Question: at which strain along [0001] under uniaxial stress does the extinction coefficient at 589 nm of WSi2 (P6_222) reach 2.31, within 0.01? I answer it with r2SCAN calculations in VASP. I can only run the calculations at -1, 0, +1 and +2 %.

At 0 % the first run gives 2.24.

The value is below the target, but one point is not enough to know which way to go. At +1 % I get 2.29.

Closer, but not there yet. I go on to +2 %, which gives 2.31.

The result matches the target of 2.31 closely enough, so I end the search.